## Finding the thickness of a hydrogen-capped film with (100) faces that gives SiGe (Pmma) a chosen ionisation energy

Calculations with PBE in VASP 6.6.1 are used to find out at which thickness of a hydrogen-capped film with (100) faces the ionisation energy of SiGe (Pmma) equals 4.75 eV, within 0.02 eV. Only the following settings are available for runs: 4, 5.9, 7.9 and 9.9 Å.

Starting at 4 Å, we find 5.05 eV. The result at the extreme setting exceeds the target, which leaves settings on a single side. Of these, 7.9 Å is the next to run, and it returns 4.63 eV. The results at 4 Å and 7.9 Å bracket the target. A run at 5.9 Å, between the two, yields 4.76 eV. This result is close enough to the target of 4.75 eV, and we stop here after three runs.